# The ionisation energy of films that contain tellurium: a targeted search

The target is an ionisation energy of 5.276 eV, within 0.040 eV, among 15 films that contain tellurium. The ionisation energy is obtained for one candidate at a time from PBE calculations in GPAW. Prior to these calculations, all structures were relaxed with PBEsol. Values of the band gap, known from earlier calculations, are tabulated below for all candidates.

```
candidate          crystal structure    film  band gap (eV)
In2TeC(11-20)                    R3m   3.9 Å          1.142
Sn2TeS(010)                       Cm   4.3 Å          1.142
WTeO6(10-10)                     R-3   7.3 Å          0.860
Hg2TeSe(110)                  Pmc2_1   7.7 Å          0.702
Zn2CdTe3(100)                  I-4m2  11.0 Å          1.545
InTe(101)                     I4/mcm   8.1 Å          0.225
Sn2PbTe2Se(11-20)               P3m1   6.6 Å          0.438
CsInTe3(010)                  P2_1/c  19.9 Å          1.115
CdTe(10-10)                 wurtzite  15.9 Å          1.233
GeTe(11-20)                      R3m  10.4 Å          0.571
Cd4HgTe5(100)                   Imm2   4.6 Å          2.028
Bi3SbTe4Se2(010)                  Cm   4.3 Å          1.155
AlCuTe2(110)                   I-42d   4.2 Å          1.819
SiTe2(110)                     I-42d  11.1 Å          0.971
Bi3SbTe3Se3(010)                  Cm   4.2 Å          1.333
```

For films that contain tellurium, earlier results indicate that the ionisation energy is mostly higher where the band gap is larger. The choice of the next candidate follows this.

The first candidate is Zn2CdTe3(100), whose ionisation energy comes out as 5.119 eV. As the value falls short of the target, the next candidate is chosen with a larger band gap. This is AlCuTe2(110) (1.819 eV), which yields 5.251 eV. The result matches the target of 5.276 eV, so this is the crystal that was looked for.